**Share of Sc replaced by Ga as a control on the lattice parameter c of Sc2O3 (R-3c)**

The task is to find the share of Sc replaced by Ga at which Sc2O3 (R-3c) has a lattice parameter c of 13.6540 Å, to within 0.0300 Å. The calculations use PBEsol in VASP 6.6.1. Only the settings 0, 25, 50, 75 and 100 % are available for runs.

The first run, at 100 %, gives 13.4592 Å. The first result, taken at an end of the range, was too low. This leaves only one direction open. Running with 50 % gives 13.7461 Å. A straight line through the last two points hits the target at about 66 %. At 75 %, the closest available, we obtain 13.6671 Å. This meets the target of 13.6540 Å within the tolerance, and the search stops.